## Target lattice parameter c of HfTi3O8 (C2/m): search over share of Ti replaced by Zr

At which share of Ti replaced by Zr does the lattice parameter c of HfTi3O8 (C2/m) reach 4.79 Å, within 0.01 Å? This is determined by calculations with PBEsol in Quantum ESPRESSO. No settings other than 0, 33.3, 66.7 and 100 % were considered in the calculations.

The first run, at 0 %, gives 4.66 Å. The extreme setting used first gave too low a value. Consequently, only the settings on one side were left to be tried, and the run with 66.7 % followed, yielding 4.79 Å. The target of 4.79 Å is met at 66.7 %, with 4.79 Å, after two runs.